Which biaxial strain in the (001) plane gives InBiO3 (Pnma) a density of 8.50 g/cm³? We accept results within 0.01 g/cm³. The calculations use VASP with PBE. The choice is limited to 0, +1, +2 and +3 %. A run at a setting in between is not possible.

We begin with 0 % and obtain 8.68 g/cm³. The last run gives a value that is too high. The next setting follows from the fact that stretching a crystal usually lowers its density. It is +2 %, and it gives 8.50 g/cm³. We have reached the target. The setting is +2 %, and the value is 8.50 g/cm³.